Using SIESTA 5.4.2 with vdW-DF-cx, we search for the pressure giving K3Sb (P6_3/mmc) a volume per atom of 33.8 Å³, within 0.4 Å³. We can run at 0, 1.5, 3 and 4.5 GPa only.

We start at 0 GPa and obtain 42.3 Å³.

It is known that pressure lowers the volume per atom. As the current value is too high, the search moves to 1.5 GPa and obtains 38.6 Å³.

A straight line through the last two runs reaches the target at about 3.4 GPa. The nearest available setting is 3 GPa, which gives 36.0 Å³.

From a straight line through the two latest results, the target should lie near 4.3 GPa. The closest setting, 4.5 GPa, gives 34.0 Å³.

That is close enough to the target of 33.8 Å³, and the search stops here.